Which of 8 crystals of space group P3m1 that contain sulfur has a band gap of 2.100 eV within 0.050 eV is determined by RPBE calculations in SIESTA 5.4.2, one candidate at a time.

The mean atomic mass of each candidate is already known:

<table>
<tr><th>candidate</th><th>mean atomic mass (u)</th></tr>
<tr><td>ZnCd3Se2S2</td><td>78.1</td></tr>
<tr><td>MgCdSeS</td><td>61.9</td></tr>
<tr><td>MgCd3Se2S2</td><td>72.9</td></tr>
<tr><td>Zn3Be3Se5S</td><td>54.2</td></tr>
<tr><td>MgCdS2</td><td>50.2</td></tr>
<tr><td>BeCd3Se2S2</td><td>71.0</td></tr>
<tr><td>Cd3HgSe2S2</td><td>95.0</td></tr>
<tr><td>BeCdSeS</td><td>58.1</td></tr>
</table>

Among crystals of space group P3m1 that contain sulfur, a higher mean atomic mass has mostly gone with a smaller band gap in earlier results. The search uses this as a guide. The band gap of BeCdSeS, the first candidate, comes out as 1.102 eV. Too low, so we move to a lower mean atomic mass: MgCdS2, with 50.2 u, gives 2.116 eV. This crystal satisfies the target within tolerance and is the one sought.